Which of 10 crystals that contain tungsten has an elastic constant C44 of 60.50 GPa, within 6.00 GPa? Calculations with PBE in Quantum ESPRESSO are run for one candidate at a time.

The table below lists the volume per atom for each candidate. These values come from earlier calculations.

| candidate | structure | volume per atom (Å³) |
|---|---|---|
| NiW3 | Cu3Au type | 14.84 |
| Rb2WBr6 | Fm-3m | 34.31 |
| Rb2WI6 | Fm-3m | 42.58 |
| WO3 | ReO3 type | 13.95 |
| WSn2 | P6_422 | 19.97 |
| Li2WGeO6 | R-3 | 9.81 |
| Rb2WCl6 | Fm-3m | 29.45 |
| TiAl5CoW | P4/mmm | 14.70 |
| WSiGe | I4mm | 14.55 |
| TiWO4 | I-4m2 | 11.17 |

Among crystals that contain tungsten, a larger volume per atom mostly goes with a smaller value of the elastic constant C44, according to earlier results. The search uses this relation.

For the first candidate, TiAl5CoW, the elastic constant C44 is 93.71 GPa. Since the result is too high, a candidate with a larger volume per atom is chosen. NiW3 has a volume per atom of 14.84 Å³ and gives 149.86 GPa. Contrary to the expected trend, NiW3 takes the value further from the target. This shows that the volume per atom is not the only factor. The search continues. Since the result is too high, a candidate with a larger volume per atom is chosen. Rb2WBr6 has a volume per atom of 34.31 Å³ and gives 6.12 GPa. A linear estimate from the last two results places the target near a volume per atom of 26.94 Å³. The closest remaining candidate is Rb2WCl6, at 29.45 Å³. Its result is 6.43 GPa. Since the result is too low, a candidate with a smaller volume per atom is chosen. WSn2 has a volume per atom of 19.97 Å³ and gives 58.56 GPa. The candidate WSn2 gives 58.56 GPa and so meets the target of 60.50 GPa. In all, five runs were made.